For ZnBeS2 (P3m1), we search for the strain along [0001] under uniaxial stress that brings the phonon-limited electron mobility at 300 K across the stress to 76.43 cm²/(V s), within 0.60 cm²/(V s). Each run uses PBEsol in Quantum ESPRESSO. For the mobility, the bands were fitted to HSE06 in VASP, and the electron–phonon couplings come from a GGA in Quantum ESPRESSO. The available runs use -2, -1, 0, +1 and +2 %, and nothing lies in between.

We start at 0 % and obtain 81.57 cm²/(V s). The value is too high, but one run cannot tell us the direction. So we try +1 % and obtain 79.51 cm²/(V s). From a straight line through the last two points, the target lies at about +2.5 %. The nearest setting, +2 %, gives 76.71 cm²/(V s). This meets the target of 76.43 cm²/(V s) within the tolerance, after three runs in total.